The aim here is to find the pressure at which the band gap of BaIBr (half-Heusler) reaches 3.872 eV, within 0.010 eV. Calculations with PBEsol in ABINIT 10.8.3 provide the answer. Runs are available at 0, 2, 4 and 8 GPa and at no other settings.

The search begins at 8 GPa, where the result is 3.767 eV.

Since the opening run was already at an extreme setting and fell short, the search could only move in one direction from there. It turned next to 4 GPa, which yields 3.877 eV.

That is within the tolerance, so the search ends there, after two runs.

Between the runs, the value would hit exactly 3.872 eV at about 4.18 GPa.